Selecting from oxygen-doped crystals by substitution energy

Among 11 oxygen-doped crystals, we look for one with a substitution energy of -2.9 eV within 0.2 eV. r2SCAN calculations in VASP 6.6.1 handle one candidate after the other. The table below shows the distance to the site's neighbours of each candidate, as found in earlier calculations.

| candidate | crystal structure | defect | mean distance to neighbours (Å) |
|---|---|---|---|
| Si2SnN4 | Cc | O-doped, cell of 28 atoms | 1.7107 |
| Sc3In2N5 | C2/m | O-doped, cell of 30 atoms | 2.3384 |
| Hf4BC3 | Pm-3m | O-doped, cell of 32 atoms | 2.3352 |
| AlGa5As2N4 | P3m1 | O-doped, cell of 36 atoms | 2.1184 |
| ZrHf3Nb4N8 | P-6m2 | O-doped, cell of 32 atoms | 2.2799 |
| InN | zinc blende | O-doped, cell of 32 atoms | 2.2371 |
| Al4PN3 | Pm | O-doped, cell of 32 atoms | 1.9794 |
| HfMoCN | P3m1 | O-doped, cell of 36 atoms | 2.2791 |
| YN | rock salt | O-doped, cell of 32 atoms | 2.4797 |
| MoB2 | P6/mmm | O-doped, cell of 24 atoms | 1.7823 |
| ZrB2 | P6/mmm | O-doped, cell of 24 atoms | 2.0363 |

This trend holds for oxygen-doped crystals in earlier results: as the distance to the site's neighbours gets larger, the substitution energy mostly gets lower. It guides which candidate comes next.

The first candidate is O-doped ZrHf3Nb4N8, with a substitution energy of -1.2 eV.

The result exceeds the target. We pick O-doped YN, with a larger distance to the site's neighbours of 2.4797 Å, and obtain -3.2 eV.

To raise the value, the next candidate is O-doped Sc3In2N5, with a smaller distance to the site's neighbours of 2.3384 Å. It gives -2.1 eV.

The search ends without a match. The results so far and the rule that guides the search indicate that the wanted crystal should have a distance to the site's neighbours between 2.3384 Å and 2.4797 Å, but no untried candidate falls in that range. The closest result is that of O-doped YN, at -3.2 eV.